The question addressed here is which biaxial strain in the (001) plane yields a mean nearest-neighbour distance of 1.929 Å for Si4SnC5 (Imm2), within 0.001 Å. It is answered by MACE-MPA-0 calculations in MACE 0.3.16. The set of settings for which runs are possible is limited to -1, -0.5, 0, +0.5 and +1 %.

The search is started at 0 %, which yields 1.922 Å. It is known that stretching a crystal usually moves its atoms apart. With the value so far too low, +1 % was therefore calculated next, giving 1.929 Å. This is within the tolerance of the target, 1.929 Å, and the search was ended after two runs.